# Finding the biaxial strain in the (100) plane that gives HfSnTe2Se2 (Pm) a chosen strain normal to the plane

In this example we search for a value of the biaxial strain in the (100) plane. At that value, the strain normal to the plane of HfSnTe2Se2 (Pm) should be 2.463 %, give or take 0.300 %. We use rev-vdW-DF2 in VASP 6.6.1 for every run. Only the following settings can be chosen for a run: -2.4, -1.2, +1.2 and +2.4 %.

First we try +2.4 %. We obtain −3.351 %. The current value is too low. Here the physics helps, since a crystal that is stretched in a plane usually gets thinner across it. The next setting is therefore −1.2 %. It gives 1.394 %. A linear estimate from the last two runs points to about −2.0 %. We cannot use that exact value. The closest setting is −2.4 %, and it gives 2.490 %. This is within the tolerance. So the search stops here.

Every run we made so far appears in the table below. The runs are listed from first to last.

```
strain (%),normal strain (%)
2.4,-3.351
-1.2,1.394
-2.4,2.490
```